The aim is to find the pressure at which Sc2PBr (P4/mmm) has a density of 4.826 g/cm³, to within 0.030 g/cm³. Each trial setting is calculated with PBEsol using VASP. Runs are available at 0, 4, 8 and 12 GPa and at no other settings.

Starting at 0 GPa, we get a result of 4.623 g/cm³.

The value obtained so far is too low. Since pressure raises the density, the next run uses 4 GPa, which gives 4.818 g/cm³.

That is within the tolerance, and the search stops here, after two runs in total.